The task is to find a crystal with an elastic constant C33 of 57.6 GPa, within 8.0 GPa, among 11 crystals of space group I-4m2. Each candidate is calculated separately with SevenNet-l3i5 in SevenNet. Earlier calculations give the mean nearest-neighbour distance of every candidate. These values are collected in the following table.

```
candidate   mean nearest-neighbour distance (Å)
HfGeO4                                   1.9506
AlGa2As3                                 2.4884
Al3SbAs2                                 2.5418
AlGa2Sb3                                 2.6801
GdFeCoGe2                                2.4963
LaSiGe                                   2.7039
BeHg2Te2Se                               2.6127
AlCuAu2                                  2.7426
HfCoNiSi2                                2.3813
MgZn2Se3                                 2.5099
ZnCd2Te3                                 2.7830
```

Among crystals of space group I-4m2, a larger mean nearest-neighbour distance has in earlier results mostly gone together with a lower elastic constant C33. The search draws on this tendency. Starting with AlGa2Sb3, we obtain 48.2 GPa. This is too low, so a crystal with a smaller mean nearest-neighbour distance comes next. It is BeHg2Te2Se, with a mean nearest-neighbour distance of 2.6127 Å, and it gives 62.2 GPa. The result falls within the tolerance around the target. This crystal is therefore the one looked for, found after two runs.